Calculations in LAMMPS with Stillinger-Weber give the Young's modulus of one candidate at a time. The search covers 9 crystals that contain sulfur. The target is 70.71 GPa, within 0.80 GPa. From earlier calculations, we already have the volume per atom for each candidate:

| candidate | structure | volume per atom (Å³) |
|---|---|---|
| Cd3Hg3Te4S2 | Pm | 30.616 |
| ZnCd4S5 | Imm2 | 23.743 |
| Zn4TeSeS2 | P-42m | 22.845 |
| Cd3Se2S | I-4m2 | 26.709 |
| Zn4CdTe2Se2S | Cm | 25.376 |
| Cd6Te2SeS3 | Cm | 28.126 |
| Zn4Cd4TeSe3S4 | Pm | 24.430 |
| Zn2Cd3TeS4 | I-4m2 | 24.209 |
| Zn2Cd2Te2SeS | Amm2 | 27.190 |

A rule from earlier results applies to crystals that contain sulfur. Those with a larger volume per atom mostly have a lower Young's modulus. So the volume per atom guides the choice. For Zn4Cd4TeSe3S4, the first candidate, the calculation gives 90.24 GPa. Too high. We move to a larger volume per atom and pick Zn2Cd2Te2SeS (27.190 Å³). The result is 70.61 GPa. That is close enough to 70.71 GPa. The search ends after two runs.